Among 14 crystals of space group R-3 that contain oxygen, we look for one with a minimum direct gap of 2.294 eV, to within 0.200 eV. Each candidate is calculated in turn with G0W0@PBE, using VASP. The structures used here were not relaxed with the same method. They had been relaxed earlier with r2SCAN. Each candidate's mean atomic mass is known in advance. Here they are.

| candidate | mean atomic mass (u) |
|---|---|
| MgTiO3 | 24.0 |
| ScSbO3 | 42.9 |
| SrSnB2O6 | 32.4 |
| La2AlGaO6 | 47.1 |
| BiSbO3 | 75.7 |
| ScInO3 | 41.6 |
| TaSn2BiO6 | 72.3 |
| TaPb2BiO6 | 90.0 |
| La2AlInO6 | 51.6 |
| CaZnC2O6 | 22.5 |
| ZnCdC2O6 | 29.8 |
| TiZnO3 | 32.2 |
| SnPbB2O6 | 44.4 |
| InTlB2O6 | 43.7 |

For crystals of space group R-3 that contain oxygen, earlier results suggest that where the mean atomic mass is higher, the minimum direct gap is mostly smaller. That points us toward the next candidate.

For ZnCdC2O6, the first candidate, the minimum direct gap is 6.345 eV. The result exceeds the target. Next comes BiSbO3, with a higher mean atomic mass of 75.7 u, and it gives 3.327 eV. We are above the target, so we move to a higher mean atomic mass and take TaPb2BiO6 (90.0 u). The result is 2.319 eV. This crystal satisfies the requirement, and we can stop after three runs.